Candidates: 12 crystals of space group Pmmm that contain oxygen. Target density 7.450 g/cm³ ± 0.100 g/cm³. One calculation per candidate, SevenNet-0, SevenNet.

Known mean atomic mass for all candidates:

```
candidate  mean atomic mass (u)
Ti3GeO8                      29
Hf3GeO8                      61
ZrHf2SnO8                    58
TiSi2SnO8                    29
HfTi3O8                      38
TaNb3O8                      49
HfSi2GeO8                    36
InSnBrO3                     60
Si3GeO8                      24
Hf2TiNbO8                    52
Zr3GeO8                      40
TiIrRu2O8                    48
```

Previous results for crystals of space group Pmmm that contain oxygen: higher mean atomic mass, mostly higher density. Used to order the candidates.

Run 1, Hf3GeO8: density 8.470 g/cm³.

Too high, so the search moves to a lower mean atomic mass. Hf2TiNbO8, with 52 u, gives 7.148 g/cm³.

Linear estimate puts the mean atomic mass at about 54 u, so ZrHf2SnO8 (58 u) is next. It gives 7.494 g/cm³.

This crystal fits. No further candidates checked.